This search looks for the biaxial strain in the (010) plane that brings the volume per atom of LuYTa2O8 (P2) to 11.96 Å³ within 0.03 Å³, using VASP with PBEsol. The settings available for a run are -2.4, -1.2, 0, +1.2 and +2.4 %, and nothing in between.

Running at +2.4 % first, we obtain 12.23 Å³. So far the value is too high, and stretching a crystal usually gives it more volume. That points to +1.2 % as the next setting, and it gives 12.09 Å³. The last two results, joined by a straight line, point to about +0.1 %. Running at the nearest available setting, 0 %, gives 11.95 Å³. That is close enough to 11.96 Å³, and the search ends after three runs.